**Choosing one of the crystals that contain palladium by its maximum atomic spin moment**

The question here was which of the 12 crystals that contain palladium reaches a maximum atomic spin moment of 0.793 μB to within 0.070 μB. I used PBE in FLEUR and calculated the candidates one after the other. The crystal structures used here had already been relaxed with PBEsol. From earlier calculations, I already knew the density of states near the Fermi level of each candidate. These values are listed here:

```
candidate,structure,DOS within 0.2 eV of the Fermi level (states/eV per atom)
Co2PdPt,C2/m,1.040
MnFePd6,Fm-3m,0.794
FeCoCuPd,Pmmm,0.799
NiPd,R-3m,1.528
Fe2CoPd,Cmcm,0.696
CoNi2Pd,P-6m2,1.215
MnCoNi3Pd3,P-4m2,0.977
Fe3Co2Pd,P4/mmm,0.666
MnFeCoPd,Pmmm,0.831
Fe4Co5Pd,Cmmm,0.895
Fe2Ni2PdPt3,Pmm2,0.867
Fe4CoPd,Pm,0.824
```

Among crystals that contain palladium, a higher density of states near the Fermi level mostly goes with a smaller maximum atomic spin moment, according to earlier results. This helped me decide which candidate to try.

The first candidate I calculated was Fe2CoPd, and its maximum atomic spin moment came out as 2.722 μB.

This was too high, so I chose a crystal with a higher density of states near the Fermi level next: CoNi2Pd, whose density of states near the Fermi level is 1.215 states/eV per atom. It gave 1.835 μB.

Because the result was too high, I looked for a higher density of states near the Fermi level and chose NiPd at 1.528 states/eV per atom. I got 0.834 μB.

So the answer is NiPd, with 0.834 μB. This took three runs.